### Screening indium-doped crystals for a specified maximum gap near the Fermi level

We look among 14 indium-doped crystals for one whose maximum gap near the Fermi level equals 0.495 eV to within 0.050 eV. Each candidate in turn receives an r2SCAN+D3(BJ) calculation in VASP.

Earlier calculations give the distance to the site's neighbours of each candidate, as the following table lists.

```
candidate  crystal structure                      defect  mean distance to neighbours (Å)
WMoS4                  P-6m2  In-doped, cell of 24 atoms                            2.537
HfSnS4                  P3m1  In-doped, cell of 24 atoms                            2.611
Sn4Se5S3                  Cm  In-doped, cell of 24 atoms                            2.690
MgSnO2                    Pm  In-doped, cell of 24 atoms                            2.293
SiS2               CdI2 type  In-doped, cell of 27 atoms                            2.521
HfTiS4                  P3m1  In-doped, cell of 24 atoms                            2.590
Hf2SeS3                 P3m1  In-doped, cell of 24 atoms                            2.614
BaSnF4                P4/nmm  In-doped, cell of 24 atoms                            2.185
As2Te3                  R-3m  In-doped, cell of 35 atoms                            2.827
Mg2Al2Se5              P-3m1  In-doped, cell of 36 atoms                            2.582
MoS2                     R3m  In-doped, cell of 36 atoms                            2.578
SnF4                  I4/mmm  In-doped, cell of 25 atoms                            2.081
ZnSnTe2                  R3m  In-doped, cell of 28 atoms                            2.800
CdPbTe2                  R3m  In-doped, cell of 28 atoms                            2.878
```

The choice of the next candidate follows a trend seen in earlier results for indium-doped crystals: a larger distance to the site's neighbours mostly comes with a smaller maximum gap near the Fermi level.

A first calculation, for In-doped HfTiS4, returns 0.738 eV. Too high a value calls for a larger distance to the site's neighbours. With 2.614 Å, In-doped Hf2SeS3 fits, and its calculation yields 0.936 eV. Against the rule of thumb, the result for In-doped Hf2SeS3 moves away from the target. The distance to the site's neighbours is thus only part of the picture, and we go on. Since the result exceeds the target, the next candidate has a larger distance to the site's neighbours. We take In-doped Sn4Se5S3 (2.690 Å) and find 0.993 eV. Here In-doped Sn4Se5S3 departs from the expected trend and moves away from the target, so more than the distance to the site's neighbours matters. The search continues. Since the result exceeds the target, the next candidate has a larger distance to the site's neighbours. We take In-doped ZnSnTe2 (2.800 Å) and find 0.447 eV. This is the crystal the search looks for, and the search ends after four runs.